# Finding the biaxial strain in the (100) plane that gives SnO (Pmn2_1) a chosen band gap

Which biaxial strain in the (100) plane gives SnO (Pmn2_1) a band gap of 2.07 eV, within 0.01 eV? We find out by calculation with RS-DDH in VASP. The crystal structures were relaxed beforehand with r2SCAN+D3(BJ). Only the settings -1.5, -1, -0.5 and 0 % are open to us.

The search starts at 0 %, which gives 2.16 eV.

The first run used an extreme setting. Its value is too high. Only settings on one side remain. The next run uses -1 %. It gives 2.07 eV. The result is close enough to 2.07 eV. The search is complete after two runs.